Here, 13 crystals that contain titanium are candidates for a formation energy of -0.50 eV/atom, with a tolerance of 0.08 eV/atom. Their formation energies are calculated singly with LDA, run in GPAW 26.7.0, until one fits. Earlier calculations provide the volume per atom of each candidate, as listed below.

```
candidate,structure,volume per atom (Å³)
TiGaAu2,Heusler,15.9
TiVGe2,P-6m2,14.5
Ti2TaAl10W3,P4mm,14.9
TiIn3N4,Pm-3m,11.6
TiMoN2,P-6m2,9.3
TiTaNbC3,I4mm,10.4
ZrTiN2,P-6m2,10.3
HfTi3Si8,C222,14.1
TiCoNiIr,Pmmm,11.9
Ti2CuRu,P4/mmm,13.6
Ti3NbSi4,Pmmm,14.2
MgTiBi2O6,R-3,11.9
Hf4TiSi2SnO16,P-4m2,11.4
```

The choice of candidates is guided by a trend seen in earlier results for crystals that contain titanium, in which a larger volume per atom is mostly accompanied by a higher formation energy.

Beginning with Hf4TiSi2SnO16, the formation energy is found to be -3.30 eV/atom. Since the value is too low, the next candidate should have a larger volume per atom. TiGaAu2, with 15.9 Å³, gives -0.39 eV/atom. Since the value is too high, the next candidate should have a smaller volume per atom. Ti2TaAl10W3, with 14.9 Å³, gives -0.20 eV/atom. Despite its volume per atom, Ti2TaAl10W3 leaves the value further from the target than before. The guide is imperfect, and the search goes on from here. With the value above the target, Ti3NbSi4 is chosen for its smaller volume per atom of 14.2 Å³. Its result is -0.56 eV/atom. This crystal fulfils the requirement, and no further candidates need to be examined.